Here we look for the share of Ir replaced by Ni at which the density of Ir (fcc) equals 17.1 g/cm³, within 0.7 g/cm³, based on PBEsol calculations in VASP. Runs are available only at the following settings: 0, 25, 50 and 100 %.

A first run at 0 % yields 22.7 g/cm³. Since the first value, taken at one end of the available settings, was too high, the remaining candidates all lie on a single side. Next comes 50 %, and it gives 16.9 g/cm³. This is close enough to 17.1 g/cm³, so no further runs are needed. By interpolation between the runs, 17.1 g/cm³ exactly corresponds to about 48.3 %.